Value of the biaxial strain in the (0001) plane for a chosen mean nearest-neighbour distance in NaInSe2 (R-3m)

Which biaxial strain in the (0001) plane gives NaInSe2 (R-3m) a mean nearest-neighbour distance of 2.819 Å, within 0.002 Å? Runs with PBEsol in GPAW settle the question. Calculations are available only at the following settings: 0, +1.2, +2.4 and +3.6 %.

The first run, at +1.2 %, gives 2.833 Å.
The result is too high, and because stretching a crystal usually moves its atoms apart, the next setting is 0 %. It yields 2.819 Å.
With this value inside the tolerance, the search is complete after two runs.